Selecting a crystal by formation energy among crystals that contain tantalum

PBE calculations in SIESTA are run one candidate at a time to find which of 9 crystals that contain tantalum has a formation energy of -0.977 eV/atom, within 0.100 eV/atom. Each candidate's mean atomic mass is known beforehand and shown in the table below.

| candidate | mean atomic mass (u) |
|---|---|
| LaMg2TaO6 (C2/m) | 46.45 |
| TaCu2Ir (P4/mmm) | 125.07 |
| TaNbCN (Pma2) | 74.97 |
| TaAgIr2 (Heusler) | 168.31 |
| Ti2Ta2NbSi5 (R3m) | 69.10 |
| TiTaCu2 (P-6m2) | 88.98 |
| TaNbSi4 (Pmma) | 64.37 |
| TaW4Mo3 (Pm) | 150.52 |
| ScTa2AlO8 (I-4) | 46.82 |

For crystals that contain tantalum, earlier results indicate that the formation energy is mostly higher where the mean atomic mass is higher, which informs the choice of candidate.

The first candidate is TiTaCu2, with a formation energy of 0.200 eV/atom. Too high. Next comes LaMg2TaO6, whose mean atomic mass is lower at 46.45 u, and it gives -2.855 eV/atom. Using a straight line through the last two results, the target mean atomic mass is about 72.59 u. Among the remaining candidates TaNbCN is closest, at 74.97 u, and yields -0.954 eV/atom. That value lies within the tolerance, and the search among crystals ends here after three runs.